## Screening crystals that contain silicon by effective electron mass

Goal of this workflow: among 8 crystals that contain silicon, find one whose effective electron mass is within 0.01 mₑ of 0.65 mₑ. The candidates are calculated one at a time in SIESTA at the PBEsol+D3(BJ) level. The geometries going into these calculations come from a prior relaxation with PBEsol. Each candidate's band gap is known from previous calculations and is listed below.

```
candidate         band gap (eV)
In2SiGeO7 (Cm)            2.375
ZnSiN2 (R-3m)             2.423
SiCO4 (P2)                6.466
Si2As2O (Cmc2_1)          1.063
ZnSiCS (R3m)              0.814
Si2GeO6 (C222)            4.284
Si2GeN4 (Cc)              3.271
Mg2SiSnN4 (I-4)           2.243
```

Previous results for crystals that contain silicon show effective electron mass mostly increasing with band gap, so the candidates are chosen with that in mind.

To begin, we calculate ZnSiN2 and obtain 0.45 mₑ.

We need to go up, so we try Si2GeO6, whose band gap of 4.284 eV is larger. The calculation gives 0.59 mₑ.

Below target. Going to a larger band gap, we calculate SiCO4 (6.466 eV) and get 0.65 mₑ.

This is the crystal we were looking for, and the search ends here.